# Finding a crystal with a chosen ionisation energy among films that contain arsenic

Among 10 films that contain arsenic, one with an ionisation energy of 5.42 eV (tolerance 0.05 eV) is sought. Candidates are calculated one after the other with RPBE in GPAW. Before these calculations, all structures were relaxed with PBEsol.

Previous calculations have established the band gap of each candidate. These values are collected here.

```
candidate         crystal structure                    film  band gap (eV)
Al5As2P3(010)                  Imm2                   9.8 Å           0.99
Cu2AsBr(11-20)                 P3m1                   5.3 Å           0.41
InAs(10-10)                wurtzite                   7.4 Å           1.00
AlInAsP(010)                     Cc                  12.2 Å           1.29
Al3BiAs2(100)                 I-4m2                   8.3 Å           0.45
CuAgAs2S2(100)               Pmn2_1                   5.7 Å           1.09
AlGa2AsP2(11-20)               P3m1                   3.9 Å           1.97
Al2SbAs(110)                      –  9 Å, As at the surface           0.87
AlAs(11-20)                wurtzite                   6.0 Å           1.02
K4ZnAs2(11-20)                 R-3m                  14.2 Å           0.48
```

Earlier results for films that contain arsenic show that those with a larger band gap mostly have a higher ionisation energy. This guides the choice of the next candidate. We start with AlAs(11-20), which gives 5.24 eV. That is below the target, so we choose AlInAsP(010), whose band gap of 1.29 eV is larger. It gives 5.12 eV. The result for AlInAsP(010) moved away from the target, against the rule of thumb. The band gap is evidently not all that counts, and the search continues. To bring the value up, we go to a larger band gap. The candidate AlGa2AsP2(11-20), at 1.97 eV, gives 5.41 eV. This crystal is the one sought, and the search ends with three runs in total.